The aim is to find the biaxial strain in the (111) plane at which the minimum direct gap of AlP (zinc blende) reaches 3.129 eV, within 0.040 eV. Calculations with PBE in Quantum ESPRESSO 7.5 are used to answer this. All structures used here had first been relaxed with PBEsol. The choice is limited to 0, +1, +2 and +3 %, because runs were possible only at these settings.

The search begins at 0 %, and the result there is 3.221 eV. With the first run at the limit of the range and its value too high, only the settings on the far side were left to try. +2 % came next and gave 2.770 eV. The runs at 0 % and +2 % enclose the target, so we continue at +1 % in between. This gives 3.001 eV. Settings 0 % and +1 % are neighbours, and their results bracket 3.129 eV. Since neither result falls within the tolerance, no setting was found. The closest result, 3.221 eV, belongs to 0 %. A linear estimate places the target at about +0.4 %.